Selecting from crystals of space group Pm that contain nitrogen by band gap

We look for a crystal with a band gap of 2.3 eV within 0.1 eV among 10 crystals of space group Pm that contain nitrogen. Each candidate gets its own LDA calculation in GPAW. A relaxation with PBEsol provides the crystal structures used here.

The mean atomic mass is known beforehand for every candidate, as the table shows.

| candidate | mean atomic mass (u) |
|---|---|
| AlGa2BN4 | 29 |
| Si5GeN8 | 23 |
| Al3GaP2N2 | 30 |
| BaPbC2S2N2Cl2 | 53 |
| YAl2Ga4InN8 | 41 |
| HfSi2N4 | 42 |
| Hf3Ti2MoN6 | 68 |
| Hf3Ti2WN6 | 75 |
| Al4Ga3InN8 | 34 |
| Si2PbN4 | 46 |

We let earlier results guide the choice: for crystals of space group Pm that contain nitrogen, the band gap is mostly smaller where the mean atomic mass is higher.

1. First we compute YAl2Ga4InN8 and find a band gap of 1.5 eV.
2. The value lies below the target, so the next candidate has a lower mean atomic mass: Al4Ga3InN8 at 34 u, giving 2.3 eV.

That matches the target 2.3 eV within the tolerance, and the search stops at this crystal after two runs.